The question is at which biaxial strain in the (001) plane the volume per atom of AlFe2Sn (Heusler) reaches 13.769 Å³, within 0.030 Å³. Calculations with PET-OMat-S in UPET 0.3.1 are used to answer it. No settings other than -2, -1, 0, +1 and +2 % can be run.

The search begins at 0 %, which yields 13.466 Å³. The value so far is too low. It is known that stretching a crystal usually gives it more volume. The next run therefore uses +2 %, which gives 13.775 Å³. This result is within the tolerance. No further run is needed.